Calculations with LDA in GPAW 26.7.0 were performed for one candidate at a time, in order to identify among 11 crystals that contain caesium one whose minimum direct gap is 4.714 eV, within 0.100 eV. Relaxation of the crystal structures had been carried out with PBE before these calculations. The following table gives the known mean atomic mass of every candidate.

```
candidate	mean atomic mass (u)
Cs2TlBiBr6 (Fm-3m)	116
Cs2Pb2I3Cl3 (P-4m2)	117
Cs4BiSbCl12 (P-3m1)	72
CsRbSn2I6 (P4/mmm)	122
CsRbLi4Cl6 (C2/m)	38
Cs6Br4O (R-3c)	103
Cs2LaLuS4 (C2/m)	88
Cs2InAuI6 (Pmn2_1)	134
CsPbBr3 (Pnma)	116
Cs2InAuBr6 (Pmn2_1)	106
CsLaCl4 (R-3m)	69
```

The selection was guided by earlier results for crystals that contain caesium, in which a higher mean atomic mass is mostly accompanied by a smaller minimum direct gap.

1. First, Cs2LaLuS4 was calculated, yielding a minimum direct gap of 2.114 eV.
2. As the value fell short of the target, CsRbLi4Cl6, whose mean atomic mass is lower at 38 u, was calculated next and gave 4.769 eV.

The result matches the target of 4.714 eV, and the search among the crystals was ended.